Biaxial strain in the (11-20) plane as a handle on the volume per atom of GeTe (R3m)

Which biaxial strain in the (11-20) plane gives GeTe (R3m) a volume per atom of 25.73 Å³, within 0.04 Å³? Calculations with PBEsol in VASP will tell us. The runs available to us cover -1.5, -1, -0.5 and 0 %, and nothing in between.

We start at −1 % and get 25.82 Å³. So far the result is too high. We know that stretching a crystal usually gives it more volume. That points us to −1.5 %, which comes out at 25.61 Å³. Between −1.5 % and −1 % the result crosses 25.73 Å³, but those are neighbouring settings and neither lands within the tolerance. We stop here. The best we have is −1 %, giving 25.82 Å³, and a linear estimate puts the crossing at about −1.21 %.